Aim: find the strain along [11-20] under uniaxial stress at which NiRuGe4 (R-3m) has a volume per atom of 15.923 Å³, within 0.006 Å³, using PBEsol in VASP 6.6.1. We can run at -1, 0, +1 and +2 % only.

The search starts at 0 %, which gives 15.935 Å³.

The current result is too high. This points to -1 %, because stretching a crystal usually gives it more volume, and the run at -1 % gives 15.906 Å³.

No setting meets the target 15.923 Å³. The neighbouring settings -1 % and 0 % bracket it without either result falling within tolerance, and 0 % comes closest with 15.935 Å³. Linear interpolation between them puts the target near -0.4 %.